TaP (I4_1md): the pressure that gives a lattice parameter c of 11.1715 Å within 0.0100 Å is sought. Each run uses PET-OMAD-S in UPET 0.3.1. We can compute at 0, 2, 4 and 8 GPa, and at no setting in between.

At 0 GPa the result is 11.2669 Å. As pressure usually shortens the lattice parameters, a value that is too high calls for a step toward 2 GPa. That run gives 11.2157 Å. Drawing a line through the last two results gives about 3.7 GPa. At 4 GPa the result is 11.1666 Å. This result is close enough to 11.1715 Å, and the search ends.